Which of 13 crystals of space group C2/m has an effective hole mass of 1.75 mₑ, within 0.10 mₑ? To find out, I calculated the effective hole mass of the candidates one at a time with PBEsol in ABINIT 10.8.3. The following table gives the minimum direct gap of the candidates, taken from earlier calculations.

```
candidate   minimum direct gap (eV)
Al3InN4                       1.858
LiNbS3                        0.515
Ga4GeO8                       2.263
Sc4GaN5                       1.233
HfTiSn2O8                     2.011
ScGaIn4N6                     0.477
YAlInN3                       1.701
Li2CdSiO4                     2.681
LiNbO3                        3.731
Al2Ga2SiO8                    3.376
Al2Ga2SnO8                    2.793
YSc2InN4                      1.260
GaAl3N4                       2.735
```

Earlier results for crystals of space group C2/m show that those with a larger minimum direct gap mostly have a larger effective hole mass. I used this to guide the choice of candidates.

The search began with Al2Ga2SiO8, which gave 3.32 mₑ. To bring the value down, the next crystal needed a smaller minimum direct gap. I took HfTiSn2O8, with 2.011 eV, and the result was 1.73 mₑ. This is the crystal sought. The search took two runs in total.